For SiGe (zinc blende), the question was at which thickness of a hydrogen-capped film with (110) faces its band gap would equal 1.471 eV, to within 0.060 eV. Runs with GLLB-SC in GPAW were made to answer it. The crystal structures had been relaxed with PBE before these calculations were made. Runs could be performed only at 4, 7.9, 11.9 and 15.8 Å.

Starting at 11.9 Å, the first result was 1.606 eV. The value lay above the target, but one run did not indicate the direction of change. A second run at 15.8 Å gave 1.453 eV. This was within the tolerance, and the search ended there.